# Finding the biaxial strain in the (001) plane that gives BiAsO4 (I4_1/a) the wanted minimum direct gap

At which biaxial strain in the (001) plane does the minimum direct gap of BiAsO4 (I4_1/a) come to 3.046 eV, within 0.010 eV? Calculations with PBE in Quantum ESPRESSO answer this. Runs can only be set up at the following settings: -2, -1, 0, +1 and +2 %.

Starting at 0 %, the result is 2.936 eV. The value is too low. One run alone does not tell the direction, so we try -2 % next and get 3.053 eV. Since this is within the tolerance, no further runs are needed. In total the search took two runs.